Which of the crystals that contain germanium has the volume per atom we want

We have 13 crystals that contain germanium and want the one whose volume per atom is 16.91 Å³, within 0.50 Å³. Each candidate gets its own LDA calculation in VASP 6.6.1, one after another.

Each candidate's mean atomic mass is already available, as listed here:

| candidate | mean atomic mass (u) |
|---|---|
| VWGe2 (Pmm2) | 95 |
| Pd4Ge2SnPb (Pm) | 112 |
| ZrTiGe (R3m) | 71 |
| Hf2Ge2SeS (P4mm) | 102 |
| Ge3Pb (P3m1) | 106 |
| TiNi2PdGe4 (Pm) | 70 |
| GeTe (zinc blende) | 100 |
| Si3GeC4 (Pmm2) | 26 |
| Cu2Ge (Pnma) | 67 |
| GePbCO (P3m1) | 77 |
| Hf3Ge3N8 (Pm) | 62 |
| Ni4PtGe3 (Pm) | 81 |
| Hf4AlGeC2 (P-6m2) | 105 |

Among earlier results for crystals that contain germanium, those with a higher mean atomic mass mostly have a larger volume per atom, so that is what guides the choice here. First up is Hf4AlGeC2, which gives 15.57 Å³. The value is too low. The next choice is therefore Pd4Ge2SnPb, which has a higher mean atomic mass of 112 u, and its result is 17.41 Å³. With that result, close to 16.91 Å³, this crystal is the one the search was looking for.